The task: find one of 14 crystals of two elements whose elastic constant C12 is 146.51 GPa, within 5.00 GPa. We calculate candidates one by one with RPBE in VASP. Here is the mean nearest-neighbour distance of each candidate, as known from earlier calculations.

| candidate | structure | mean nearest-neighbour distance (Å) |
|---|---|---|
| YS | rock salt | 2.7856 |
| AlCo | CsCl type | 2.4875 |
| GaAs | zinc blende | 2.5149 |
| ScSb | rock salt | 2.9747 |
| SiC | zinc blende | 1.9044 |
| TiO2 | rutile | 1.9710 |
| PbS | rock salt | 3.0311 |
| NbAs | I4_1md | 2.6513 |
| InSb | zinc blende | 2.9084 |
| CoSi2 | fluorite | 2.3310 |
| CrN | rock salt | 2.0989 |
| SiGe | zinc blende | 2.4483 |
| GaP | zinc blende | 2.4036 |
| LiGa2 | fluorite | 2.6346 |

We draw on earlier results for crystals of two elements. In these, a larger mean nearest-neighbour distance mostly means a lower elastic constant C12. That steers the choice.

1. We start with AlCo. The result is 121.43 GPa.
2. Too low. CoSi2 has a smaller mean nearest-neighbour distance, 2.3310 Å. Its result is 142.95 GPa.

This crystal meets the target. No further calculation is needed.